Here we search for the share of O replaced by N that gives BaCuO2 (Cmcm) a lattice parameter c of 4.0788 Å, within 0.0010 Å. Each run is a calculation with CHGNet 0.3.0 in the chgnet package. The available settings are 0, 6.25, 12.5 and 25 %, and runs can only be done at these values.

The calculation at 12.5 % comes first and gives 4.0714 Å. Since the value is too low and we do not yet know which way to go, we add a run at 6.25 %, which gives 4.0789 Å. That is close enough to the target of 4.0788 Å, so the search stops here after two runs. An interpolation between the runs puts the exact value of 4.0788 Å at about 6.33 %.